Suppose we want a crystal with a maximum zone-centre phonon frequency without LO shift of 337.13 cm⁻¹, give or take 20.00 cm⁻¹, among 12 crystals that contain hafnium. We calculate the maximum zone-centre phonon frequency without LO shift of the candidates one by one with MACE-MPA-0+D3(BJ), using MACE. We begin with what earlier calculations tell us: the mean nearest-neighbour distance of every candidate, shown in the table below.

| candidate | mean nearest-neighbour distance (Å) |
|---|---|
| Hf2SeS3 (P3m1) | 2.5546 |
| HfSnSe2S2 (Pm) | 2.5871 |
| HfTiPb2O6 (Amm2) | 2.0559 |
| Hf3Si3N8 (Pm) | 1.8112 |
| Hf2TiSnO8 (I-42m) | 1.9849 |
| HfZnO3 (R3c) | 1.9993 |
| BaHfSb2O8 (P-3m1) | 1.9769 |
| HfSnSe2S2 (P2/m) | 2.5989 |
| Hf2Se3S (Pm) | 2.5942 |
| HfTiAl4O10 (Amm2) | 1.8672 |
| MgHfAl2O6 (R32) | 1.9083 |
| HfIN (R-3m) | 2.4362 |

Among crystals that contain hafnium, earlier results show that the maximum zone-centre phonon frequency without LO shift is mostly lower when the mean nearest-neighbour distance is larger. This guided which candidate we tried. Our first choice is Hf3Si3N8, with a calculated maximum zone-centre phonon frequency without LO shift of 865.33 cm⁻¹. That is too high. The next candidate should have a larger mean nearest-neighbour distance, so we choose Hf2SeS3, with 2.5546 Å, and obtain 326.62 cm⁻¹. This crystal is therefore the one we set out to find, with 337.13 cm⁻¹ as the target, and no further candidates needed checking.